Task: find the pressure at which the maximum zone-centre phonon frequency without LO shift of GaN (wurtzite) reaches 682.2 cm⁻¹, within 3.0 cm⁻¹. Each trial is a PBEsol calculation in Quantum ESPRESSO 7.5. Keep in mind that calculations are possible at 0, 4, 8 and 12 GPa only.

A first calculation at 4 GPa yields 699.8 cm⁻¹. Next, to find out which way to move from a value that is too high, we run at 8 GPa: 717.2 cm⁻¹.

From a linear estimate based on the last two runs, the target lies near 0.0 GPa. The closest setting we can use is 0 GPa, giving 681.5 cm⁻¹. This result lies within the tolerance, and the search ends here.